**Finding the strain along [111] under uniaxial stress that gives GaIn3P4 (P-43m) a wanted volume per atom**

Question: at what strain along [111] under uniaxial stress is the volume per atom of GaIn3P4 (P-43m) equal to 24.115 Å³, within 0.020 Å³? Method: PET-MAD-S 1.6 calculations with UPET. The choice is limited to -3, -2, -1 and 0 %, the only settings at which runs can be made.

Start with 0 %: the result is 24.247 Å³. So far the result is too high. We know that stretching a crystal usually gives it more volume, so we move to -1 % and get 24.105 Å³. That is close enough to the target of 24.115 Å³, and we are done after two runs. An interpolation between the runs puts exactly 24.115 Å³ at about -0.93 %.